Target: a density of states near the Fermi level of 0.279 states/eV per atom within 0.020 states/eV per atom, among 12 films that contain silicon. Each candidate was calculated individually with r2SCAN using the unnamed plane-wave code.

The candidates and their mean nearest-neighbour distances, as obtained in earlier calculations, are as follows.

| candidate | crystal structure | film | mean nearest-neighbour distance (Å) |
|---|---|---|---|
| NiRuSiSn(100) | Pmn2_1 | 5.5 Å | 2.34 |
| Co3Ni5Ru2Si20(11-20) | – | 9 Å, Ru at the surface | 2.30 |
| Si6GeC(11-20) | R3m | 9.2 Å | 2.17 |
| Th3Si2(101) | P4/mbm | 3.6 Å | 2.78 |
| Ru2Si(100) | Pnma | 7.9 Å | 2.44 |
| CoIrSi4(101) | P4/mmm | 12.8 Å | 2.29 |
| ScZrHf2Si4(100) | – | 11 Å, Sc at the surface | 2.60 |
| Ti2NbSi3(100) | – | 11 Å, Nb at the surface | 2.63 |
| Pt2Si(10-10) | P-62m | 16.9 Å | 2.41 |
| ZrHfSi2(001) | – | 12 Å, Zr at the surface | 2.55 |
| TaSi2SnC2(11-20) | P3m1 | 9.3 Å | 2.03 |
| ThSi2(110) | I4_1/amd | 7.2 Å | 2.62 |

Among films that contain silicon, a larger mean nearest-neighbour distance has mostly gone with a higher density of states near the Fermi level in earlier results, and the selection was made accordingly.

Starting with Si6GeC(11-20), the density of states near the Fermi level comes out as 0.228 states/eV per atom.

Since the value falls short of the target, CoIrSi4(101) was taken next because of its larger mean nearest-neighbour distance of 2.29 Å. The result is 0.290 states/eV per atom.

This crystal is the one sought, and the search ends after two runs.